Of 11 crystals that contain hafnium, we looked for one with a density of 11.89 g/cm³ to within 0.20 g/cm³, calculating the density with MACE-MPA-0 in MACE for one candidate at a time.

The mean atomic mass was already known for each candidate and is listed below.

```
candidate           mean atomic mass (u)
Hf2CN (R-3m)                       95.75
Zr3HfSi4O4 (I4mm)                  52.37
Hf2SeN (Pmm2)                     112.49
HfV (WC type)                     114.72
ZrHf3Nb2N6 (P-3m1)                 74.71
HfNbSiO6 (Imm2)                    43.94
ZrHfAl6 (Cmcm)                     53.95
MgHfCu2O4 (P-3m1)                  49.24
Sr2HfSnO6 (Fm-3m)                  56.84
HfO2 (Pbcn)                        70.16
ScHf2TaO8 (I-4)                    59.24
```

The choice was guided by earlier results for crystals that contain hafnium: a higher mean atomic mass mostly went with a higher density.

1. The density of Zr3HfSi4O4, the first candidate, was 6.54 g/cm³.
2. The result was below the target, so Hf2SeN came next, at a higher mean atomic mass of 112.49 u. It gave 11.79 g/cm³.

This was the crystal being looked for, and the search ended there.